Ti2InC (P6_3/mmc): finding the biaxial strain in the (0001) plane that gives the wanted volume per atom

We want the volume per atom of Ti2InC (P6_3/mmc) to be 14.90 Å³, give or take 0.03 Å³. The setting we change is the biaxial strain in the (0001) plane. Each run is a PBEsol calculation in the unnamed plane-wave code. Keep the available settings in mind. They are -1, 0, +1 and +2 %, and nothing in between.

Our first setting is 0 %. It gives 14.67 Å³. The last value was too low. Since stretching a crystal usually gives it more volume, the right move is toward +2 %. The result there is 15.13 Å³. A straight line through the last two points meets the target at roughly +1.0 %. So we try +1 % next. The result is 14.90 Å³. Good, that is within the tolerance. No more runs are needed.